## Finding the biaxial strain in the (0001) plane that gives Zn2TeS (P3m1) a set minimum direct gap

The minimum direct gap of Zn2TeS (P3m1) depends on the biaxial strain in the (0001) plane. We look for the setting that gives 0.22 eV, within 0.01 eV. Each run uses PBE in GPAW. Only a fixed set of settings is available: -3, -2, -1 and 0 %.

We begin with 0 %. This gives 0.28 eV. The first run used a setting at one end of the range and gave a value that is too high. Only settings on one side remain. The next run therefore uses -2 %, which gives 0.22 eV. This lies within the tolerance of the target, so the search ends.